# Tuning the density of TiNbAl2Ru4 (R-3m) by biaxial strain in the (0001) plane

The aim was to find the biaxial strain in the (0001) plane at which TiNbAl2Ru4 (R-3m) has a density of 8.70 g/cm³, to within 0.01 g/cm³, using r2SCAN calculations in the unnamed code. Calculations are available only at -1, -0.5, 0, +0.5 and +1 %, so the answer is limited to these settings.

A first calculation at -0.5 % yields 8.80 g/cm³. So far the result is too high. Because stretching a crystal usually lowers its density, the search continued with +0.5 % and obtained 8.70 g/cm³. With this the target of 8.70 g/cm³ is met within the tolerance, and the search is complete.